Goal: find the pressure that brings the entropy at 298 K of NbP (I4_1md) to 21.6 J/(K·mol of atoms) within 0.1 J/(K·mol of atoms), using PET-OMAD-S calculations in UPET. Runs are available only at 0, 3, 6 and 12 GPa.

A first calculation at 3 GPa yields 22.1 J/(K·mol of atoms).

The result lies above the target. To see which way the value moves, I made a second run at 0 GPa. It comes out at 22.6 J/(K·mol of atoms).

From the last two runs, a linear estimate points to about 6.0 GPa, so I chose 6 GPa as the nearest available setting. It gives 21.6 J/(K·mol of atoms).

That meets the target within tolerance. I ended the search after three runs.

All runs from the steps above appear below in chronological order.

| pressure (GPa) | entropy at 298 K (J/(K·mol of atoms)) |
|---|---|
| 3 | 22.1 |
| 0 | 22.6 |
| 6 | 21.6 |